The question is at which strain along [111] under uniaxial stress the transverse strain of KH (rock salt) reaches -0.31 %, within 0.04 %. Calculations with PBEsol in VASP answer it. The available settings are limited to -2, -1, +1 and +2 %.

The search starts at -1 %. The result is 0.22 %.
The current value is too high. From physics, a crystal that is stretched in one direction usually shrinks across it. The search therefore moves to +2 %. This run gives -0.42 %.
One result is above the target and one below, at -1 % and +2 %. The next run uses +1 %, a setting between them. The result is -0.22 %.
The search ends without a match. The target -0.31 % falls between the results of the neighbouring settings +1 % and +2 %. Neither lies within the tolerance. The best of the two is +1 %, at -0.22 %. Interpolating linearly, the target would be reached near +1.4 %.

The table below lists all runs described above, in the order in which they were made.

| strain (%) | transverse strain (%) |
|---|---|
| -1 | 0.22 |
| 2 | -0.42 |
| 1 | -0.22 |